## Dependence of the lattice parameter c of MoC (WC type) on pressure

Calculations with PBEsol in VASP 6.6.1 are used to determine the pressure at which MoC (WC type) has a lattice parameter c of 2.799 Å, within 0.001 Å. Because the runs were restricted to 0, 2.5, 5 and 10 GPa, intermediate settings are not considered here.

The search begins at 2.5 GPa, where the result is 2.802 Å. It is known that pressure usually shortens the lattice parameters. With the current value too high, the search therefore continues at 10 GPa, where the result is 2.788 Å. A linear estimate based on the last two results gives about 4.1 GPa. At 5 GPa, the nearest available setting, the value is 2.797 Å. The target 2.799 Å falls between the results for 2.5 GPa and 5 GPa, which are adjacent settings. Both miss the tolerance. Closest: 5 GPa, at 2.797 Å. A straight line between the two results crosses the target near 4.0 GPa.